The question is which of 9 crystals of space group I-42d that contain sulfur reaches an elastic constant C13 of 64.8 GPa, within 2.0 GPa. Candidates are calculated one after another using PET-OMAD-S in UPET 0.3.1.

Earlier calculations give the formation energy of every candidate:

```
candidate  formation energy (eV/atom)
NaAlS2                        -1.2115
Y2CdS4                        -1.6667
LiInS2                        -0.9488
CuBS2                         -0.4284
NaGaS2                        -0.9652
NaInS2                        -0.8633
CdBi2S4                       -0.4104
CuInS2                        -0.5096
AlCuS2                        -0.8374
```

Earlier results for crystals of space group I-42d that contain sulfur show that those with a higher formation energy mostly have a higher elastic constant C13. This guides the choice.

LiInS2 is calculated first and gives 33.9 GPa.

To raise the result, the next crystal has a higher formation energy: CuBS2, at -0.4284 eV/atom. Its calculation gives 92.9 GPa.

Since the value is too high, NaInS2 is tried next for its lower formation energy of -0.8633 eV/atom. It gives 28.8 GPa.

The last two results give a linear estimate of about -0.6191 eV/atom for the formation energy. Among the remaining crystals CuInS2 is closest, at -0.5096 eV/atom. It gives 65.1 GPa.

With 65.1 GPa for CuInS2, the search ends after four runs.